At what share of Pt replaced by Pd is the formation energy of PtSi (Pnma) equal to -0.6077 eV/atom, within 0.0080 eV/atom? MACE-MPA-0 calculations in MACE give the answer. Runs are possible only at the following settings: 0, 25, 50, 75 and 100 %.

A run at 100 % yields -0.5513 eV/atom.

Starting at the extreme setting left a value that is too high. Every remaining setting lies on one side. The next run uses 50 % and gives -0.6302 eV/atom.

The last two results, joined by a straight line, hit the target at about 64 %. A run at 75 %, the nearest setting, gives -0.5899 eV/atom.

Between 50 % and 75 % the result crosses -0.6077 eV/atom, yet neither setting lands within the tolerance. No setting in between is available. The nearest result is -0.5899 eV/atom, from 75 %. Interpolating linearly gives about 64 %.